Mean nearest-neighbour distance of KNa2AsO4 (I-42m) as a function of thickness of a film with (100) faces

Calculations with r2SCAN in the unnamed code are used to find the thickness of a film with (100) faces at which KNa2AsO4 (I-42m) has a mean nearest-neighbour distance of 1.961 Å, within 0.001 Å. Runs are restricted to 5.7, 8.6, 11.5 and 14.3 Å.

At 11.5 Å, a value of 1.958 Å is obtained in the first run.

The value lies below the target. To establish the direction, a further run is made at 5.7 Å, which gives 1.933 Å.

The search is reversed after a step in the wrong direction, and 14.3 Å is calculated next, giving 1.961 Å.

The target of 1.961 Å is thereby met within the tolerance. No further runs are needed.